We want to find the biaxial strain in the (0001) plane at which the bulk modulus of MgZnO2 (P-6m2) reaches 160 GPa, within 1 GPa. To answer this, we run calculations with PBEsol in Quantum ESPRESSO. Only the settings -3, -2, -1 and 0 % are open to us for calculations.

We start at 0 % and obtain 144 GPa. I start at one end of the range, and the result falls short. This leaves settings on one side only. With −2 %, the value becomes 155 GPa. A straight line through the last two runs reaches the target at about −2.9 %. The nearest available setting is −3 %, which gives 160 GPa. This lies within the tolerance of the target, so the search ends after three runs.